Out of 11 crystals of space group Cc that contain arsenic, which one has a Young's modulus of 92.09 GPa, within 1.00 GPa? We calculate Young's modulus one candidate at a time with PET-OMAD-S in UPET 0.3.1. For each candidate, the mean nearest-neighbour distance is already known from earlier calculations, as shown in the table.

```json
[
  {"candidate": "Sr2Hf2Pb2As", "mean nearest-neighbour distance (Å)": 2.868},
  {"candidate": "Al3As2P", "mean nearest-neighbour distance (Å)": 2.400},
  {"candidate": "GaIn2AsP2", "mean nearest-neighbour distance (Å)": 2.436},
  {"candidate": "Al2GaAs3", "mean nearest-neighbour distance (Å)": 2.457},
  {"candidate": "In4AsP3", "mean nearest-neighbour distance (Å)": 2.555},
  {"candidate": "In2CdSnAs3P", "mean nearest-neighbour distance (Å)": 2.575},
  {"candidate": "CuGe2As3", "mean nearest-neighbour distance (Å)": 2.365},
  {"candidate": "Al4As3P", "mean nearest-neighbour distance (Å)": 2.413},
  {"candidate": "AlGa2As3", "mean nearest-neighbour distance (Å)": 2.454},
  {"candidate": "ZnSnAsP", "mean nearest-neighbour distance (Å)": 2.421},
  {"candidate": "Al2AsP", "mean nearest-neighbour distance (Å)": 2.390}
]
```

Here's a helpful pattern: among crystals of space group Cc that contain arsenic, the mean nearest-neighbour distance and the Young's modulus tend to move in opposite directions. A larger mean nearest-neighbour distance mostly means a lower Young's modulus. The first candidate is Sr2Hf2Pb2As, which gives 58.34 GPa. Since the result is below the target, we pick Al2GaAs3 with its smaller mean nearest-neighbour distance of 2.457 Å. That gives 92.50 GPa. So the search stops here: this crystal is the one, found after two runs.